One candidate at a time, PBE calculations in VASP give the maximum atomic spin moment of 15 films that contain chromium until one reaches 1.257 μB, within 0.090 μB.

The mean nearest-neighbour distance of every candidate is known from earlier calculations and listed below.

```
candidate           crystal structure                     film  mean nearest-neighbour distance (Å)
Cr3Fe2B5(001)                       –   7 Å, Fe at the surface                                1.937
BaCr2As2(101)                  I4/mmm                    3.9 Å                                2.610
CrTeC(100)                     Pmn2_1                    5.1 Å                                1.991
CrNiTe2(010)                     Imm2                   17.1 Å                                2.649
V3Cr2B10(11-20)                     –   8 Å, Cr at the surface                                1.896
YCrO3(100)                       Pnma                   11.2 Å                                2.008
NbCr3C4(100)                     C2/m                    4.8 Å                                1.891
NbCrO4(110)                    I4_1md                    9.4 Å                                1.900
CrTe(10-10)                 NiAs type                    7.1 Å                                2.823
CrAuS2(11-20)                    R-3m                    5.3 Å                                2.309
CrMoO4(100)                      Cmmm                   13.0 Å                                1.891
Cr3Ge3Te4S2(10-10)                  –   11 Å, S at the surface                                2.609
CrSe(10-10)                 NiAs type                    9.8 Å                                2.630
CrFeCoSi(110)                   F-43m                    4.0 Å                                2.360
Cr3GeSb2(10-10)                     –  10 Å, Ge at the surface                                2.623
```

In earlier results on films that contain chromium, mean nearest-neighbour distances and maximum atomic spin moments mostly rise together: a larger mean nearest-neighbour distance, a larger maximum atomic spin moment. That guides the choice.

The first candidate is Cr3GeSb2(10-10). Its maximum atomic spin moment comes out as 2.835 μB.

To bring the value down, the next candidate has a smaller mean nearest-neighbour distance: Cr3Fe2B5(001) (1.937 Å). It returns 1.828 μB.

Too high. A crystal with a smaller mean nearest-neighbour distance comes next: NbCr3C4(100), at 1.891 Å. It gives 1.342 μB.

Done in three runs: this crystal is the one that was looked for.